Which of 11 crystals that contain sulfur has a band gap of 1.64 eV, to within 0.08 eV? Candidates are calculated one after another with WC in FLEUR. The calculations start from structures that had already been relaxed at the PBEsol level. The following table lists the candidates together with their mean atomic mass, which is already known.

| candidate | structure | mean atomic mass (u) |
|---|---|---|
| Cr3Ag2TeSe4S2 | P3 | 73.28 |
| Nb3CS2 | P-3m1 | 59.14 |
| KCu4S3 | P4/mmm | 48.68 |
| Sn2SeS | Pmn2_1 | 87.11 |
| K2Li2TeS | Imma | 41.96 |
| HfWS4 | P-4m2 | 81.76 |
| Ga2GeS | I-42d | 61.03 |
| Mg3CdSeS3 | Pmm2 | 45.06 |
| Sr2SO | P4/mmm | 55.82 |
| RbCu4S3 | P4/mmm | 54.48 |
| Cd4TeSeS2 | Cmmm | 90.04 |

For crystals that contain sulfur, previous results show a tendency for the band gap to be smaller where the mean atomic mass is higher. This is used to guide the search.

For the first candidate, KCu4S3, the calculation yields 0.00 eV. With the value too low, K2Li2TeS is chosen next for its lower mean atomic mass of 41.96 u. The calculation returns 2.62 eV. A linear estimate from the two most recent results places the target near a mean atomic mass of 44.47 u. The closest remaining candidate is Mg3CdSeS3 (45.06 u), which yields 1.95 eV. The search ends here without a match. Judging by the results obtained so far and by the rule that guided the search, the crystal sought should have a mean atomic mass between 45.06 u and 48.68 u, yet none of the candidates not yet computed falls within that interval. The closest value found was that of Mg3CdSeS3, at 1.95 eV.